The task is to find, among 10 crystals that contain yttrium, a crystal whose volume per atom is 28.63 Å³ within 0.70 Å³. Each candidate is computed in turn with PBEsol in GPAW 26.7.0. The candidates, with their known mean atomic mass, are:

```
candidate           mean atomic mass (u)
YCdAg2 (Heusler)                   104.3
RbYTe2 (P6_3/mmc)                  107.4
YScSiGeO7 (P1)                      31.5
Ca2Y2P2C (P-6m2)                    47.4
YRh3B (Pm-3m)                       81.7
YSnSbS4 (I-4m2)                     65.4
Ba4Y2ScSbSe10 (Cm)                  93.5
YScAl2O6 (Fm-3m)                    28.4
Y2InCu3O6 (C2/m)                    48.3
Y3ScS4 (Pm-3m)                      55.0
```

Earlier results for crystals that contain yttrium show that those with a higher mean atomic mass mostly have a larger volume per atom. This guides the choice of the next candidate.

1. A first calculation on YScSiGeO7 returns 12.61 Å³.
2. Too low, then. Next is Ba4Y2ScSbSe10, whose mean atomic mass of 93.5 u is higher, and it yields 28.94 Å³.

Since this crystal meets the target, the search is complete after two runs.